CoPdSi2 (P2_1): solving for the strain along [100] under uniaxial stress that yields a given transverse strain

The question here is at which strain along [100] under uniaxial stress the transverse strain of CoPdSi2 (P2_1) reaches −0.416 %, within 0.090 %. We answer it with PBEsol calculations in GPAW. The set of settings that can be run is fixed to -2.4, -1.2, +1.2 and +2.4 %.

The first run, at +2.4 %, gives −0.886 %.

The current result is too low. It is known that a crystal that is stretched in one direction usually shrinks across it, so the search continues with −1.2 %. This gives 0.470 %.

Going by a straight line through the two latest results, the target should be at roughly +1.2 %. So we take +1.2 %, the nearest available, and obtain −0.452 %.

This is within the tolerance of the target, so the search stops here.